**WMoSe4 (P-6m2): finding the biaxial strain in the (0001) plane for a given volume per atom**

The volume per atom of WMoSe4 (P-6m2) is to be brought to 19.726 Å³, within 0.060 Å³, by choosing the biaxial strain in the (0001) plane. Each run is a GFN1-xTB calculation in tblite. Restrict the search to 0, +1.2, +2.4 and +3.6 %, since these are the only settings at which runs can be carried out.

We start at 0 % and obtain 19.350 Å³. The current result is too low. Given that stretching a crystal usually gives it more volume, +2.4 % is the sensible next choice, and it yields 20.154 Å³. A straight line through the two latest results meets the target near +1.1 %, so the next run is at +1.2 %: 19.753 Å³. This falls within the tolerance, which ends the search.